At which strain along [001] under uniaxial stress does Zn3BeTe4 (Cm) have a density of 5.310 g/cm³? A deviation of up to 0.004 g/cm³ is accepted. The search uses PBE calculations run in VASP. The set of accessible settings is limited to 0, +1, +2 and +3 %.

The first setting is 0 %. It yields 5.365 g/cm³. The last result was too high. It follows from physics that stretching a crystal usually lowers its density. The search accordingly proceeds to +1 %. The run gives 5.339 g/cm³. Drawing a straight line through the last two runs puts the target at about +2.1 %. The run is made at +2 %, as close as possible. It gives 5.312 g/cm³. This value is within the tolerance around the target of 5.310 g/cm³. The search is complete after three runs.

All runs from this protocol are collected in the following table. They appear in the order of execution.

```
strain (%)  density (g/cm³)
0                     5.365
1                     5.339
2                     5.312
```